This section determines the strain along [010] under uniaxial stress at which GaInSeS2 (Cmc2_1) attains a band gap of 1.89 eV, with a tolerance of 0.01 eV. All runs use r2SCAN+rVV10 in the unnamed code. Only the settings -2.25, -1.5, -0.75 and 0 % can be computed.

The first run, at 0 %, gives 1.92 eV. The opening run sat at one end of the range of settings. Its value is too high. This leaves only the settings on one side. The search continues with -0.75 %, which yields 1.89 eV. The tolerance is satisfied. The search therefore ends.